The aim is to find the shear strain between [100] and [001] that brings the mean nearest-neighbour distance of Ba3Ti2TaO9 (P4/mmm) to 2.161 Å, with a tolerance of 0.001 Å. Runs were done with PBE in VASP. The available settings are limited to 0, +1.12, +2.25 and +3.38 %.

Starting at 0 %, the result is 2.167 Å. The first run was made at an extreme of the available settings, and its result was too high. Only settings on one side therefore remain, so +2.25 % was tried next. This gave 2.161 Å. That lies within the tolerance, and no further runs were needed.